Among 13 crystals that contain zirconium, the workflow searches for one with a minimum direct gap of 1.578 eV within 0.040 eV. The minimum direct gap is obtained from r2SCAN+rVV10 calculations in VASP, one candidate at a time. The calculations start from structures that were relaxed earlier with r2SCAN+D3(BJ).

The following table gives the mean atomic mass of every candidate, which is known in advance.

```
candidate,structure,mean atomic mass (u)
ZrSe2,CdI2 type,83.06
ZrSeS2,Pm,58.58
ZrSnSeS3,P3m1,64.18
Zr3Se2S4,P-1,62.21
ZrHf2TiSe8,P2,93.99
ZrHfS4,C2/m,66.33
ZrS3,P2_1/m,46.85
ZrPtSe2S2,Pm,84.73
ZrHfSe3S,Cm,89.78
ZrSnS4,P2/m,56.36
Zr2HfTiSe8,P2/m,86.71
ZrHf2Se6,C2/m,102.45
ZrTiP2Cl2,Pm,45.32
```

For crystals that contain zirconium, earlier results indicate that the minimum direct gap is mostly smaller where the mean atomic mass is higher. The search uses this to decide which candidate to try. The first crystal to be calculated is ZrHf2Se6, and the result is 0.771 eV. Since the value is too low, a candidate with a lower mean atomic mass is chosen next. This is ZrHfS4, whose mean atomic mass is 66.33 u, and its result is 1.233 eV. To bring the value up, the next candidate should have a lower mean atomic mass. The choice is ZrS3, at 46.85 u, which gives 1.539 eV. With this result inside the tolerance, the crystal is identified, and the workflow stops after three runs.